The task is to find, among 12 elemental crystals, one whose transverse speed of sound is 4.1 km/s to within 0.1 km/s. Each candidate is calculated separately with PBE+rVV10L in VASP. We begin from earlier calculations, which give the following mean nearest-neighbour distance for the candidates.

| candidate | mean nearest-neighbour distance (Å) |
|---|---|
| Rh (fcc) | 2.698 |
| Pt (fcc) | 2.796 |
| Te (P3_221) | 2.915 |
| Ge (Pm-3m) | 2.708 |
| Fe (fcc) | 2.453 |
| Ni (fcc) | 2.477 |
| Au (fcc) | 2.923 |
| Co (fcc) | 2.479 |
| Ag (fcc) | 2.907 |
| Ru (fcc) | 2.686 |
| Cu (fcc) | 2.556 |
| As (Pm-3m) | 2.721 |

In elemental crystals, as earlier results show, the transverse speed of sound is mostly lower where the mean nearest-neighbour distance is larger. This points to which candidate to take.

Our first choice is Rh, and its transverse speed of sound is 3.6 km/s. The result is below the target. We therefore turn to a crystal with a smaller mean nearest-neighbour distance, namely Cu (2.556 Å), and obtain 2.4 km/s. Contrary to expectation, the result for Cu lies further from the target. The mean nearest-neighbour distance is only a rough guide, and we continue. To bring the value up, we pick a crystal whose mean nearest-neighbour distance is smaller: Fe, at 2.453 Å. The result is 4.1 km/s. This meets the target: Fe gives 4.1 km/s, close enough to 4.1 km/s.